We want the pressure at which H5C9SClO (P-1) has a lattice parameter c of 11.1919 Å, within 0.0200 Å. To find it, runs are made with r2SCAN+D3(BJ) in the unnamed plane-wave code. A run may be requested at 0, 1, 2, 3 and 4 GPa, but not at any other setting.

The search starts at 2 GPa. The result there is 10.9667 Å.

The current value is too low. It is known that pressure usually shortens the lattice parameters, so the appropriate next step is 1 GPa, for which the value is 11.0496 Å.

A linear estimate from the last two runs puts the target at roughly -0.7 GPa. We therefore run at 0 GPa, the closest available setting, and obtain 11.1940 Å.

The result falls within the tolerance, so no further runs are needed. In all, three runs were made.

For reference, the runs are gathered below in the sequence in which they were performed.

| pressure (GPa) | c (Å) |
|---|---|
| 2 | 10.9667 |
| 1 | 11.0496 |
| 0 | 11.1940 |